Which of 12 crystals that contain barium has an effective electron mass of 0.76 mₑ, within 0.02 mₑ? We calculate the effective electron mass for one candidate at a time, using AM05 in SIESTA. The relaxation of the structures was done beforehand, with r2SCAN. We already have the band gap for each candidate from earlier calculations. Here they are.

| candidate | structure | band gap (eV) |
|---|---|---|
| Ba3SrTa2O9 | P6_3/mmc | 3.81 |
| Ba2TiSnO6 | P4/mmm | 2.25 |
| Ba2MgGe2O7 | P-42_1m | 3.80 |
| BaHfSb2O8 | P-3m1 | 2.59 |
| Ba2TiSnO6 | Pmm2 | 1.81 |
| Ba2LaNbO6 | C2/m | 3.05 |
| Ba3In2O6 | I4/mmm | 0.98 |
| BaHfP2O8 | P-3m1 | 4.36 |
| Ba3CaTa2O9 | P6_3/mmc | 3.56 |
| Ba2CdGe2O7 | P-42_1m | 3.02 |
| Ba2ZrTiO6 | Pmm2 | 2.29 |
| Ba2ZnGe2O7 | P-42_1m | 3.39 |

I used a trend from earlier results for crystals that contain barium. In these, a larger band gap mostly comes with a larger effective electron mass. For Ba2TiSnO6 (Pmm2), the first candidate, we get 0.34 mₑ. That value is too low. We move to a larger band gap and take Ba2LaNbO6, whose band gap is 3.05 eV. The result is 0.75 mₑ. This is within the tolerance of the target. So this is the crystal we were looking for.